Using the unnamed code with r2SCAN+rVV10, we search for the biaxial strain in the (001) plane at which LuVO4 (I4_1/amd) has a volume per atom of 12.68 Å³, to within 0.03 Å³. Runs can be done at 0, +0.8, +1.6 and +2.4 %, but not at any setting in between or beyond.

The first run, at +1.6 %, gives 12.92 Å³.

The value we have is too high, and we know that stretching a crystal usually gives it more volume. That points us to +0.8 %. This run gives 12.77 Å³.

From a straight line through the two latest results, the target should be reached at about +0.32 %. Running at 0 %, the nearest option, gives 12.63 Å³.

We stop here without a hit. The results for 0 % and +0.8 % bracket 12.68 Å³, and no setting lies between these two. Neither is within the tolerance. The closer one is 0 %, giving 12.63 Å³, and a straight-line estimate puts the target at about +0.29 %.

The table below lists every run described above, in the order in which they were made.

\begin{tabular}{lr}
\hline
strain (\%) & volume per atom (Å³) \\
\hline
1.6 & 12.92 \\
0.8 & 12.77 \\
0 & 12.63 \\
\hline
\end{tabular}